# Choosing one of the crystals that contain aluminium by its band gap

Among 12 crystals that contain aluminium, I searched for the one whose band gap is 3.25 eV, with a tolerance of 0.10 eV. I calculated the band gap for each candidate in turn using HSE06@PBE in GPAW. For the geometry of each crystal I used structures relaxed earlier with rev-vdW-DF2.

The table below lists the mean atomic mass of each candidate, which was already known.

```
candidate,structure,mean atomic mass (u)
AlGa2N3,Cmcm,35
AlB5P3N3,P-6m2,18
InAlN2,Pmma,42
AlGa3B2N6,Amm2,28
AlBN2,P-3m1,16
AlBN2,C2/m,16
AlBAs2,Pmm2,47
AlB5P2N4,Cm,17
AlBN2,Pmmn,16
AlB3P2N2,Cm,19
AlIn2N3,Cmcm,50
InAlN2,P3m1,42
```

My choice was guided by a trend in earlier results for crystals that contain aluminium: those with a higher mean atomic mass mostly have a smaller band gap. For AlBN2 (Pmmn), the first candidate, I got a band gap of 4.68 eV. The value was too high. I therefore picked AlGa3B2N6, with a higher mean atomic mass of 28 u, and got 3.30 eV. I took this crystal as the answer, having made two runs.